## Pressure and the density of In3TeSeS (Cm)

We search for the pressure that brings the density of In3TeSeS (Cm) to 5.61 g/cm³ within 0.05 g/cm³, using r2SCAN+D3(BJ) in the unnamed code. The setup permits calculations at 0, 1.5, 3 and 4.5 GPa and at no other settings.

The first run, at 0 GPa, gives 5.17 g/cm³. The current result is too low, and pressure raises the density. The search therefore tries 1.5 GPa next and obtains 5.49 g/cm³.

The step helps but does not reach the target. The next run, at 3 GPa, gives 5.72 g/cm³. This search ends without a qualifying setting. The neighbouring settings 1.5 GPa and 3 GPa bracket the target of 5.61 g/cm³, and neither falls within the tolerance. The closest result belongs to 3 GPa, at 5.72 g/cm³. Linear interpolation between the two results gives about 2.3 GPa for the target.